**Finding the share of Ga replaced by In that gives Ga4Sb3P (Amm2) a chosen Young's modulus**

This section determines the share of Ga replaced by In that brings the Young's modulus of Ga4Sb3P (Amm2) to 58.5 GPa within 1.0 GPa. The calculations use MACE-MPA-0 in MACE. We can run the calculation only at 25, 50, 75 and 100 %.

The first run, at 75 %, gives 50.0 GPa.

We are below the target but cannot yet tell which way to move, so we calculate at 100 % as well. This gives 47.2 GPa.

The step takes us further from the target, so we reverse direction and calculate at 50 %. This gives 55.1 GPa.

A linear estimate from the last two runs places the target near 28 %. We run at 25 %, the closest available setting, and obtain 61.8 GPa.

Both 25 % and 50 %, two adjacent settings, miss the tolerance, although their results enclose the target 58.5 GPa. The best available choice is 25 %, with 61.8 GPa. Linear interpolation between the two results gives about 37 % as the point where the target lies.